Finding a suitable minimum direct gap among crystals of three elements

Which of 12 crystals of three elements has a minimum direct gap of 6.08 eV, within 0.20 eV? To answer this, we calculate the minimum direct gap with PBE0@PBE in GPAW, one candidate at a time. These calculations start from structures that had been relaxed with LDA, not with the method used for the values themselves.

Each candidate's mean atomic mass is known in advance. The values are as follows.

```
candidate         mean atomic mass (u)
GaInP2 (P3m1)                    61.62
CaSnO3 (R3m)                     41.36
CaSeS (Cc)                       50.37
ZnSnO3 (R-3)                     46.42
Al5GaN6 (P31m)                   24.06
Ga3AlAs4 (Cm)                    66.98
Si2CO6 (C2)                      18.24
YTaO4 (P2/c)                     55.64
MgZn2S3 (Cc)                     41.87
LiNbO3 (R-3c)                    29.57
Li8GeO6 (P6_3cm)                 14.94
MgSiO3 (C2/m)                    20.08
```

Since earlier results for crystals of three elements show that a higher mean atomic mass mostly goes with a smaller minimum direct gap, we can use the mean atomic mass to guide the choice.

First we calculate ZnSnO3 and obtain 4.26 eV.

That is too low, so the next candidate should have a lower mean atomic mass: LiNbO3, at 29.57 u. It gives 5.33 eV.

Joining the last two results with a straight line points to a mean atomic mass near 17.76 u. The closest remaining candidate is Si2CO6, at 18.24 u, which yields 9.42 eV.

A linear estimate from the two most recent results suggests a mean atomic mass of roughly 27.49 u. The closest candidate left is Al5GaN6, at 24.06 u, which yields 5.97 eV.

With this result the search ends: this crystal is the one that was looked for.